Goal: an elastic constant C12 of 75 GPa, within 3 GPa. Candidates: 10 crystals that contain calcium. Method: MACE-MPA-0 in MACE 0.3.16, one candidate per run. The table lists the mean nearest-neighbour distance for each candidate. These values come from earlier calculations.

\begin{tabular}{lrr}
\hline
candidate & structure & mean nearest-neighbour distance (Å) \\
\hline
Ca2LiGa & Heusler & 3.2389 \\
CaMgHf2P4 & P4/mmm & 2.6609 \\
CaMgPt3O8 & R3m & 2.0762 \\
CaLiZn2 & F-43m & 2.9063 \\
CaZnO2 & I4\_1/amd & 2.1093 \\
Ca2MgOsO6 & Fm-3m & 2.1017 \\
Ca2Zn5Ni5 & P-3m1 & 2.5637 \\
CaInAs & P6\_3/mmc & 3.0922 \\
SrCaSn2O6 & Fm-3m & 2.2136 \\
K2Ca2BiAs & P4mm & 3.1932 \\
\hline
\end{tabular}

In crystals that contain calcium, mean nearest-neighbour distance and elastic constant C12 mostly move in opposite directions: a larger mean nearest-neighbour distance goes with a lower elastic constant C12. Earlier results show this, and we use it here.

1. First candidate: CaMgPt3O8. Result: 110 GPa.
2. The result is above the target. Next: a crystal with a larger mean nearest-neighbour distance, namely CaMgHf2P4 (2.6609 Å). Result: 27 GPa.
3. A straight line through the last two results puts the target at a mean nearest-neighbour distance of about 2.3228 Å. Of the remaining candidates, SrCaSn2O6 comes nearest (2.2136 Å). It gives 77 GPa.

So this is the crystal we were looking for.